The question is which of 14 crystals that contain gallium has a Debye temperature within 6.00 K of 280.41 K. Calculations with r2SCAN in GPAW 26.7.0 are made for one candidate after another. The candidates are listed below together with their mean nearest-neighbour distance. Each value is taken from earlier calculations.

| candidate | mean nearest-neighbour distance (Å) |
|---|---|
| GaAs (rock salt) | 2.6656 |
| Ga2GeSe (I-42d) | 2.4581 |
| Ga3SbP2 (I-4m2) | 2.4383 |
| GaAs (zinc blende) | 2.4593 |
| Ga2InSb2P (I-4m2) | 2.5759 |
| GaInAs2 (P-4m2) | 2.5198 |
| Ga4Ge2SeS (I-4) | 2.4379 |
| Ga3InSb3As (P3m1) | 2.6102 |
| GaAgTe2 (I-42d) | 2.6736 |
| AlGaCo (half-Heusler) | 2.4325 |
| Ga2TeSe2 (I4_1md) | 2.4553 |
| AlGaSbAs (Pmm2) | 2.5290 |
| Ga3InAsP3 (P3m1) | 2.4089 |
| GaInAs2 (P3m1) | 2.5211 |

Within crystals that contain gallium, earlier results show a trend. Those whose mean nearest-neighbour distance is larger mostly have a Debye temperature that is lower. This trend guides which candidate is taken next.

The search starts with GaAs (zinc blende), which gives 348.20 K. Since the result lies above the target, a crystal with a larger mean nearest-neighbour distance is taken next: Ga2InSb2P, at 2.5759 Å, which gives 271.75 K. Since the result is too low, GaInAs2 (P3m1) is chosen next for its smaller mean nearest-neighbour distance of 2.5211 Å. It yields 284.50 K. With this result, the target of 280.41 K is met within the tolerance. The crystal sought has thus been found.